In this exercise, the pressure is varied until the density of TaNbP2 (P-6m2) lies within 0.1 g/cm³ of 9.8 g/cm³. The density is calculated with PET-OMAD-S in UPET. Keep in mind that calculations are possible at 0, 4, 8 and 16 GPa only.

The search begins at 0 GPa, which gives 9.0 g/cm³. So far the result is too low, and it is known that pressure raises the density. The search therefore continues with 8 GPa and obtains 9.4 g/cm³. Drawing a straight line through the last two results gives an estimate of about 16.0 GPa. We run at 16 GPa, the nearest available setting, and get 9.7 g/cm³. This result lies within the tolerance, and the search ends here.